It was to be determined at which pressure the lattice parameter c of AlB7P8 (Pmm2) comes to 5.7309 Å within 0.0040 Å. Calculations were performed with GPAW at the r2SCAN+D3(BJ) level. Runs are available at 0, 1, 2 and 4 GPa only.

The starting point was 0 GPa, for which 5.7633 Å was found.

A value that is too high has been obtained up to this point. Since pressure usually shortens the lattice parameters, the setting 2 GPa is selected next, and the result is 5.7421 Å.

A straight line through the last two runs reaches the target at about 3.1 GPa. The nearest available setting, 4 GPa, was used next and gave 5.7240 Å.

The search is ended without a suitable setting. For the neighbouring settings 2 GPa and 4 GPa, results on either side of 5.7309 Å were obtained, and neither lies within the tolerance. The nearest result, 5.7240 Å, was given by 4 GPa. Linear interpolation between the two places the target at about 3.2 GPa.